Which of 11 crystals of space group Cm that contain carbon has a shear modulus of 156.5 GPa, within 5.0 GPa? The shear modulus is calculated for one candidate at a time. The calculations use PET-OMAD-S in UPET.

Each candidate's volume per atom comes from an earlier calculation. The table gathers these values.

```
candidate   volume per atom (Å³)
VGaC2                       11.9
TaSi2Ge2C                   16.8
Ge11C3                      17.4
HfNb5C3N3                   11.0
Si9SnC2                     16.7
Ge5SnC6                     12.5
Si3GeSnC3                   13.8
Zr2HfMoC4                   11.8
HfTiCN                      10.8
CsRb3Pd2C4                  26.4
Si5SnC6                     11.2
```

Earlier results cover crystals of space group Cm that contain carbon. In them, the shear modulus is mostly lower where the volume per atom is larger. This helps decide which candidate to try.

The first candidate is Ge11C3. Its shear modulus comes out at 57.3 GPa. Too low. The next candidate needs a smaller volume per atom. That is HfTiCN, at 10.8 Å³. Its result is 170.5 GPa. A linear estimate from the last two results gives a volume per atom of about 11.6 Å³. Zr2HfMoC4 is nearest among those left. Its volume per atom is 11.8 Å³, and it gives 155.3 GPa. This crystal meets the target of 156.5 GPa. The search is complete.